For CaRh2 (cubic Laves), we search for the pressure that gives a density of 7.97 g/cm³, with a tolerance of 0.03 g/cm³. The calculations use PET-OMat-S in UPET 0.3.1. The available settings are 0, 2.5, 5, 7.5 and 10 GPa. Nothing in between can be computed.

The first setting is 0 GPa, which gives 7.56 g/cm³.
The result so far is too low. Since pressure raises the density, the next run uses 2.5 GPa, which gives 7.71 g/cm³.
A linear estimate from the last two runs points to about 6.8 GPa. We take 7.5 GPa, the closest available setting, and get 7.98 g/cm³.
The result lies within the tolerance, which completes the search.